# Screening crystals of two elements for a set value of minimum direct gap

The goal is a crystal with a minimum direct gap of 0.97 eV, within 0.10 eV, from among 14 crystals of two elements. Each candidate is computed separately using rev-vdW-DF2 in Quantum ESPRESSO 7.5.

Known values of mean atomic mass for the candidates are listed below.

```
candidate  structure  mean atomic mass (u)
SiBr4          P-43m                 69.54
CO             P2_13                 14.00
CdCl2           R-3m                 61.10
AlS             R-3m                 29.52
GeBr4         P2_1/c                 78.45
ZnSe          P4/nmm                 72.18
CdI2       CdI2 type                122.07
PtI2          P2_1/c                149.63
ClF3          Cmc2_1                 23.11
HgBr          I4/mmm                140.25
H2S           P4_2nm                 11.36
Ge3Cl8        P2_1/c                 45.59
SnS2       CdI2 type                 60.94
PCl2             P-1                 33.96
```

The choice is guided by earlier results for crystals of two elements. In these, a higher mean atomic mass mostly accompanies a smaller minimum direct gap.

The first candidate is CdCl2. Its minimum direct gap comes out as 3.44 eV. A value above the target calls for a higher mean atomic mass. The choice is PtI2, whose mean atomic mass is 149.63 u, and its result is 0.95 eV. The target was 0.97 eV. This crystal meets it within the tolerance, so the search stops here.